### Tuning the volume per atom of Si4Ge3C (P-43m) through the strain along [111] under uniaxial stress

To find the strain along [111] under uniaxial stress at which Si4Ge3C (P-43m) attains a volume per atom of 19.44 Å³, within 0.01 Å³, we performed a series of GFN1-xTB calculations with tblite 0.8.0. Since runs are possible only at -1.5, -1, -0.5 and 0 %, the answer is restricted to these values.

The first calculation, at 0 %, gives 19.48 Å³. It is known that stretching a crystal usually gives it more volume. As the current result was too high, this pointed to -1 % as the next setting, and the run there gave 19.39 Å³.

From a linear estimate through the previous two runs, the target should lie at about -0.44 %. The closest setting that can be used is -0.5 %, and it gives 19.44 Å³. The result is thus within the tolerance, and the search concluded after three runs in total.